### Finding the biaxial strain in the (001) plane that gives Cr4AlCuS8 (F-43m) a chosen volume per atom

For Cr4AlCuS8 (F-43m), the task is to locate the biaxial strain in the (001) plane that gives a volume per atom of 17.934 Å³, with a tolerance of 0.030 Å³. The runs are done with PBE in the unnamed plane-wave code. The calculations can only be run at the following settings: -1.5, -0.75, 0, +0.75 and +1.5 %.

The search begins at 0 %, where the value is 17.665 Å³.

As stretching a crystal usually gives it more volume, and the present value is too low, the search moves towards +1.5 %. With this setting we obtain 17.938 Å³.

This meets the target. The setting sought is +1.5 %, with 17.938 Å³, found after two runs.